The task: find the biaxial strain in the (0001) plane at which BP (P6_3/mmc) has a mean nearest-neighbour distance of 1.863 Å, give or take 0.003 Å. Calculations with r2SCAN+rVV10, run in VASP, will answer it. Keep in mind that runs can only be done at the following settings: -1.5, -0.75, 0, +0.75 and +1.5 %.

At +1.5 %, the first run comes out at 1.875 Å. So far the value is too high. Since stretching a crystal usually moves its atoms apart, the next setting should lie on the side this points to, so we try 0 %. It gives 1.847 Å. Next, we draw a straight line through the last two points. It meets the target near +0.86 %, so we run at +0.75 %, the closest setting, and get 1.861 Å. That is within the tolerance of the target, so the search is finished.

All of the runs discussed so far are collected in the following table, from first to last.

```
strain (%)  mean nearest-neighbour distance (Å)
1.5                                       1.875
0                                         1.847
0.75                                      1.861
```